To find a crystal with an ionisation energy of 4.764 eV (tolerance 0.050 eV) among 9 films with (11-20) faces, we calculated candidates individually with r2SCAN in the unnamed plane-wave code. Structural relaxation had been carried out beforehand with PBE.

Values of the band gap from earlier calculations are available for all candidates and are collected in the table below.

| candidate | crystal structure | film | band gap (eV) |
|---|---|---|---|
| CdPbSeS(11-20) | R3m | 8.5 Å | 2.0 |
| GaInAsN(11-20) | R3m | 3.7 Å | 1.5 |
| HgSnCO(11-20) | R3m | 14.5 Å | 0.3 |
| Al2Ga2SbAs3(11-20) | R3m | 6.2 Å | 0.5 |
| Sn4PbTe2S3(11-20) | R3m | 4.3 Å | 1.4 |
| Al4SiC2(11-20) | R-3m | 3.6 Å | 1.0 |
| LiNbO3(11-20) | R3c | 10.4 Å | 3.5 |
| NaNdS2(11-20) | R-3m | 4.1 Å | 1.6 |
| Ga3InP4(11-20) | P3m1 | 4.0 Å | 2.2 |

Guided by earlier results for films with (11-20) faces, candidates were chosen on the basis that a larger band gap mostly goes with a higher ionisation energy among them. We began with CdPbSeS(11-20), whose ionisation energy comes out as 5.504 eV. Being too high, the value calls for a smaller band gap. For Al4SiC2(11-20), with 1.0 eV, the result is 4.564 eV. Following the linear estimate of about 1.2 eV for the band gap, the next candidate was Sn4PbTe2S3(11-20) (1.4 eV), which yields 4.853 eV. With the results in hand and the search rule applied, the wanted crystal is expected to have a band gap between 1.0 eV and 1.4 eV. Among the candidates not yet tried, none lies in that range, and the search therefore ends here. The closest value was found for Sn4PbTe2S3(11-20), namely 4.853 eV.